Setting the density of Mo4Se3S5 (Pm) through the biaxial strain in the (001) plane

You want to know what biaxial strain in the (001) plane brings the density of Mo4Se3S5 (Pm) to 6.345 g/cm³, give or take 0.010 g/cm³. I find out with PET-OMAD-S+D3(BJ) in UPET 0.3.1. I can run the calculations at -2.4, -1.6, -0.8 and 0 % and at no other settings.

The first run, at 0 %, gives 6.264 g/cm³.
So far the value comes out too low. I choose -0.8 % next because stretching a crystal usually lowers its density, and it gives 6.340 g/cm³.
It falls within the tolerance, which ends the search after two runs.